**Finding the biaxial strain in the (001) plane at which NaSi (C2/c) reaches a target volume per atom**

Here the task is to find which biaxial strain in the (001) plane gives NaSi (C2/c) a volume per atom of 23.657 Å³, within 0.030 Å³, and PBEsol calculations in VASP do the work. Keep in mind, though, that runs are possible at 0, +0.8, +1.6 and +2.4 % and nowhere in between.

The first run is at 0 %, and it comes out at 23.008 Å³. What we have so far is too low. Physics helps here: stretching a crystal usually gives it more volume. Following that, the next setting is +0.8 %, and it gives 23.219 Å³.

Drawing a straight line through the last two points puts the target near +2.46 %, so we go to +2.4 %, the closest available setting, and get 23.658 Å³. So we have hit the target of 23.657 Å³ within the tolerance, and it took three runs in total.